**Biaxial strain in the (100) plane needed for a given minimum direct gap in Al3GaSb3As (Cm)**

Search over biaxial strain in the (100) plane for Al3GaSb3As (Cm). Target minimum direct gap: 1.08 eV ± 0.02 eV. Method GLLB-SC, program GPAW. All structures were relaxed with PBEsol before these calculations. We can compute at -2, -1, 0, +1 and +2 %, and at no setting in between.

Starting at 0 %: 1.05 eV. Too low, and the direction is not yet known. Second run at -1 %: 1.14 eV. -1 % and 0 % are adjacent settings whose results enclose 1.08 eV. Neither is within tolerance, so the search stops without a match. 0 % is nearer, at 1.05 eV. By linear interpolation the target would be reached at about -0.3 %.